At which pressure does the density of Ta3NbO10 (Pm) come to 6.702 g/cm³, within 0.030 g/cm³? We answer this with SevenNet-l3i5+D3(BJ) calculations in SevenNet 0.13.0. The available settings are 0, 5, 10, 15 and 20 GPa. No others can be used.

At 15 GPa, the first run yields 7.125 g/cm³. The value so far is too high. We know that pressure raises the density. The next setting is therefore 5 GPa. It gives 6.847 g/cm³.

A straight line through the last two runs reaches the target at about −0.2 GPa. The nearest available setting is 0 GPa. It gives 6.685 g/cm³. This is close enough. The search is complete after three runs.